The aim of this numerical experiment is to find the biaxial strain in the (001) plane at which the mean nearest-neighbour distance of MgZnCd2O4 (Amm2) reaches 2.0478 Å, within 0.0007 Å, using MACE-MPA-0 calculations in MACE. The setup permits computations at -3.6, -2.4, -1.2 and 0 %, and no further settings are included in the series.

The first run, at 0 %, gives 2.0615 Å.

As the current result is too high and stretching a crystal usually moves its atoms apart, the search continues on the side this indicates, with -1.2 %. That run gives 2.0568 Å.

A straight line through the last two runs reaches the target at about -3.5 %. The nearest available setting is -3.6 %, and there the calculation gives 2.0474 Å.

Since this falls inside the tolerance, the search ends, after three runs in total.